Using UPET with PET-OMAD-S, I searched for the strain along [010] under uniaxial stress at which the transverse strain of TaNbAsP (Pmm2) comes to 0.6 %, within 0.1 %. For this check, the available settings are -1.6, -0.8, +0.8 and +1.6 %, so the answer has to come from one of those.

The first calculation, at +0.8 %, gives -0.3 %. The value so far is too low. Since a crystal that is stretched in one direction usually shrinks across it, the next run goes to -0.8 %, which gives 0.3 %. A straight line through the last two runs reaches the target at about -1.60 %. The nearest available setting is -1.6 %, which gives 0.6 %. This one is inside the tolerance, and the search ends with three runs.